We search for the share of Zn replaced by Mg that brings the maximum zone-centre vibration frequency of Zn3CdO4 (Amm2) to 592.27 cm⁻¹. The tolerance is 0.80 cm⁻¹. All runs use PBEsol in VASP 6.6.1. Calculations can be done for 0, 33.3, 66.7 and 100 % and for no other setting.

A run at 100 % comes first. It gives 593.77 cm⁻¹.

The first run sat at the edge of the available settings. Its value came out too high. All remaining candidates lie on one side, and 66.7 % is next. It yields 589.96 cm⁻¹. No setting meets the target. The results for the neighbours 66.7 % and 100 % bracket 592.27 cm⁻¹, but both miss the tolerance. The nearest is 100 %, at 593.77 cm⁻¹. Linear interpolation puts the target near 87 %.